# Finding the share of In replaced by Al that gives GaIn3AsP3 (Cm) a target density

For GaIn3AsP3 (Cm), we seek the share of In replaced by Al at which the density equals 4.8 g/cm³ within 0.1 g/cm³, using r2SCAN calculations in the unnamed code. For reference, the available settings are 0, 33.3, 50, 83.3 and 100 %, and no others.

At 83.3 %, the first calculation yields 3.5 g/cm³. The value is below the target, and a single run cannot tell the direction, so we try 33.3 % next. The result is 4.3 g/cm³.

From the last two runs, a linear estimate gives roughly 2 %. The next run is at 0 %, the nearest available setting, with a result of 4.8 g/cm³. The value is now close enough to 4.8 g/cm³, and the search ends after three runs.